The question is at which biaxial strain in the (110) plane the mean nearest-neighbour distance of MnFeNiPt (P4mm) reaches 2.53 Å, within 0.01 Å. This can be answered with calculations using MACE-MPA-0 in MACE. Only the following settings can be run: -2.4, -1.6, -0.8 and 0 %.

Starting at 0 %, the calculation gives 2.57 Å.

Here it helps to recall that stretching a crystal usually moves its atoms apart. The value is currently too high, so the next run uses −0.8 % and gives 2.55 Å.

Fitting a straight line to the last two runs gives roughly −1.60 %. Taking the nearest available setting, −1.6 %, the result is 2.53 Å.

That falls within the tolerance around the target, which ends the search.

The full list of runs, in the order they were carried out, is below.

| strain (%) | mean nearest-neighbour distance (Å) |
|---|---|
| 0 | 2.57 |
| −0.8 | 2.55 |
| −1.6 | 2.53 |